At which pressure does the band gap of ScGaIn2N4 (P3m1) reach 1.475 eV, within 0.020 eV? I ran G0W0@PBE calculations in VASP to find out. All structures come from an earlier relaxation with PBE. The runs are limited to the following settings: 0, 2.5, 5, 7.5 and 10 GPa.

The first calculation, at 0 GPa, gives 1.367 eV. First run: an extreme setting, and the value is too low. There is nothing further out in that direction, so the search moves the other way. 2.5 GPa gives 1.464 eV. Good enough. The search ends here, after two runs in total.